# Screening films that contain mercury for a target ionisation energy

Calculations with PBEsol in the unnamed plane-wave code are run on 13 films that contain mercury in turn. The aim is an ionisation energy of 6.1 eV. The tolerance is 0.1 eV.

Each candidate has a mean nearest-neighbour distance from earlier calculations. These values are collected in the following table.

```
candidate             crystal structure                    film  mean nearest-neighbour distance (Å)
ZnCdHg4Se6(010)                      Cm                   6.4 Å                               2.5358
KHgAs(11-20)                   P6_3/mmc                   4.5 Å                               2.7295
Zn2CdHg3Se3S3(10-10)               P31m                   6.2 Å                               2.3824
CdHg4Te4Se(11-20)                   R3m                   6.8 Å                               2.7237
GaHgSbTe(11-20)                     R3m                   6.6 Å                               2.6561
Zn3Hg3Se4S2(100)                      –  11 Å, S at the surface                               2.3958
CdHg4S5(11-20)                      R3m                   6.2 Å                               2.4787
Zn3Hg2Se5(100)                     Imm2                   4.1 Å                               2.4117
HgSO4(100)                       Pmn2_1                   9.8 Å                               1.6133
Mg2Zn2HgSe5(100)                  I-4m2                   8.3 Å                               2.4612
Ag2HgGeSe4(100)                   I-42m                  14.7 Å                               2.4530
Cd3Hg2SeS4(100)                   I-4m2                   6.3 Å                               2.4930
CdHgS2(100)                      Pna2_1                  10.8 Å                               2.4684
```

The choice of candidates is guided by earlier results for films that contain mercury. In these, the ionisation energy is mostly lower when the mean nearest-neighbour distance is larger. The search begins with KHgAs(11-20), which gives an ionisation energy of 2.8 eV. Since the value is too low, the next crystal needs a smaller mean nearest-neighbour distance. HgSO4(100) has a mean nearest-neighbour distance of 1.6133 Å. Its calculated value is 7.6 eV. The target is lower than this result. The next choice is Zn2CdHg3Se3S3(10-10), whose mean nearest-neighbour distance is larger, at 2.3824 Å. It gives 5.9 eV. No crystal meeting the target of 6.1 eV was found. The search rule and the computed results narrow the mean nearest-neighbour distance to the range from 1.6133 Å to 2.3824 Å. None of the candidates not yet computed lies within that range. The closest computed value was 5.9 eV, for Zn2CdHg3Se3S3(10-10).